The task is to find, among 12 crystals of space group Pm, one with a minimum direct gap within 0.07 eV of 2.20 eV. Each candidate requires a separate rev-vdW-DF2 calculation in VASP 6.6.1. The table lists the volume per atom of each candidate as obtained in earlier calculations.

| candidate | volume per atom (Å³) |
|---|---|
| WMoTeS3 | 19.99 |
| Ga4In4Se7S | 26.88 |
| Mo4Te7S | 24.49 |
| Ge3PbS4 | 22.18 |
| Al3B5N8 | 10.66 |
| GeSn3Se4 | 26.30 |
| Ga8Se7S | 24.51 |
| Zn3SnS4 | 24.11 |
| Sn8TeSe5S2 | 27.28 |
| WSiBi2O8 | 15.22 |
| GaIn3Se4 | 28.53 |
| Sc2Sb2Te3Se3 | 28.22 |

Earlier results for crystals of space group Pm show that those with a larger volume per atom mostly have a smaller minimum direct gap. This guides the choice of the next candidate.

The first candidate is Ge3PbS4, with a minimum direct gap of 1.20 eV. Too low. Next: WSiBi2O8, with a smaller volume per atom (15.22 Å³). Result: 1.90 eV. From a straight line through the two latest results, the volume per atom sought is about 12.24 Å³, so Al3B5N8, whose volume per atom of 10.66 Å³ is nearest among those remaining, is calculated next. It gives 2.16 eV. With this result the crystal matches the target of 2.20 eV within the tolerance, and the search stops.